# Finding the share of Te replaced by S that gives GaSbTeSe2 (single layer) a chosen mean nearest-neighbour distance

At what share of Te replaced by S does the mean nearest-neighbour distance of GaSbTeSe2 (single layer) come to 2.634 Å, give or take 0.007 Å? This search answers the question with PBEsol calculations run in VASP. Runs are available at 0, 33.3, 66.7 and 100 % and at no other settings.

A first calculation at 33.3 % returns 2.657 Å.

The result is too high, but a single run says nothing about which way to go. A second run at 0 % gives 2.750 Å.

The result went in the wrong direction, so we turn around to 100 %, which gives 2.613 Å.

Since the results at 33.3 % and 100 % bracket the target, we try 66.7 %, which lies between the two, and get 2.635 Å.

With this result inside the tolerance, we stop after four runs.